Target: a minimum optical phonon frequency of 376.60 cm⁻¹ for WP (WC type), within 2.00 cm⁻¹. Setting varied: biaxial strain in the (0001) plane. Method: PET-OMat-S in UPET. Keep in mind that the calculations are available at -3, -1.5, 0, +1.5 and +3 % and at no other settings.

The first run, at 0 %, gives 357.26 cm⁻¹. That is too low, and a single run does not tell us which way to move. A second run at +3 % gives 328.11 cm⁻¹. The last two runs suggest, by a straight line, a setting of about -2.0 %. At -1.5 %, the closest available, the result is 368.64 cm⁻¹. A straight line through the last two runs reaches the target at about -2.4 %. The nearest available setting is -3 %, which gives 375.31 cm⁻¹. That result is close enough to the target, and the search ends.

The following table gives each run in turn, in the same order as they were made.

| strain (%) | min. optical phonon at Γ (cm⁻¹) |
|---|---|
| 0 | 357.26 |
| 3 | 328.11 |
| -1.5 | 368.64 |
| -3 | 375.31 |